For Pd (fcc), we search for the share of Pd replaced by Pt that gives a bulk modulus of 237 GPa, with a tolerance of 4 GPa. The calculations use PBEsol in VASP 6.6.1. The available settings are 0, 25, 50, 75 and 100 %. Nothing in between can be computed.

The first run, at 75 %, gives 270 GPa.
We are above the target and do not yet know which way to go, so we also run at 100 %. That gives 291 GPa.
A straight line through the last two runs reaches the target at about 36 %. The nearest setting available is 25 %, which gives 227 GPa.
The target lies between the results at 25 % and 75 %, so we try 50 %, which lies in between. It gives 249 GPa.
No available setting hits the target. The settings 25 % and 50 % are neighbours, and 237 GPa falls between their results without either coming close enough. The best we have is 25 %, which gives 227 GPa. Interpolating linearly between them, the target would be reached at about 36 %.

The following table gives each run mentioned so far, in the order in which it was made.

```json
[
  {"share replaced (%)": 75, "bulk modulus (GPa)": 270},
  {"share replaced (%)": 100, "bulk modulus (GPa)": 291},
  {"share replaced (%)": 25, "bulk modulus (GPa)": 227},
  {"share replaced (%)": 50, "bulk modulus (GPa)": 249}
]
```